## Searching crystals that contain phosphorus for a target band gap

Which of 10 crystals that contain phosphorus has a band gap of 1.000 eV, within 0.200 eV? We calculate the band gap one candidate at a time with revPBE+D3(BJ) in Quantum ESPRESSO 7.5. The geometries used here come from an earlier relaxation with PBEsol.

The candidates and their mean atomic mass, which is known in advance, are as follows.

| candidate | structure | mean atomic mass (u) |
|---|---|---|
| AlPO4 | P2_1 | 20 |
| Ga4SbAs2P | P3m1 | 73 |
| Li2MgPbAsPO8 | P3 | 34 |
| Al8SbAsP6 | R3m | 37 |
| CuBiPCl | Pmn2_1 | 85 |
| Al2AsP | Pmn2_1 | 40 |
| BaLi2MgAsPO8 | P3 | 29 |
| In2SbP | R3m | 96 |
| Al6AsP5 | P3m1 | 33 |
| Ga5As3P2 | R3m | 64 |

For crystals that contain phosphorus, earlier results suggest a simple guide: a higher mean atomic mass usually comes with a smaller band gap. The search begins with Al2AsP, which gives 1.717 eV. We need to come down, so we try a higher mean atomic mass: Ga5As3P2 at 64 u, which gives 0.984 eV. That lies close enough to 1.000 eV, so this is the crystal the search was meant to find.